There are 14 crystals that contain iron to choose from. The aim is a maximum zone-centre phonon frequency without LO shift of 240.5 cm⁻¹, within 20.0 cm⁻¹. Candidates are calculated one after the other with PET-OMat-S in UPET.

The following table gives one known value per candidate, the mean atomic mass.

| candidate | mean atomic mass (u) |
|---|---|
| Fe2CoNi (R-3m) | 57.33 |
| Mn2Fe2Ni5Pt (P4mm) | 71.01 |
| VFeGe (P-62m) | 59.81 |
| Fe2Ni3 (I4/mmm) | 57.55 |
| FeRu (CsCl type) | 78.46 |
| Mn3Fe5Pt2 (R-3m) | 83.42 |
| FeCoNi (P3m1) | 57.82 |
| Hf2NbFeO8 (Cmm2) | 52.81 |
| Ti2Fe8WMo (P3m1) | 68.52 |
| LaLuFe4 (F-43m) | 89.54 |
| MnFe6PdPt2 (P4mm) | 88.66 |
| FeNi2Mo (P4/mmm) | 67.30 |
| NbZn2Fe (P4/mmm) | 69.88 |
| SrCrFeAsO6 (R3) | 36.64 |

Within crystals that contain iron, crystals with a higher mean atomic mass mostly show a lower maximum zone-centre phonon frequency without LO shift. This comes from earlier results. It guides which candidate we try.

FeNi2Mo is the first candidate. It gives a maximum zone-centre phonon frequency without LO shift of 264.5 cm⁻¹. The value is too high. We therefore choose a crystal with a higher mean atomic mass. That crystal is NbZn2Fe, with 69.88 u. It gives 244.1 cm⁻¹. The result lies within the tolerance. So this is the crystal sought.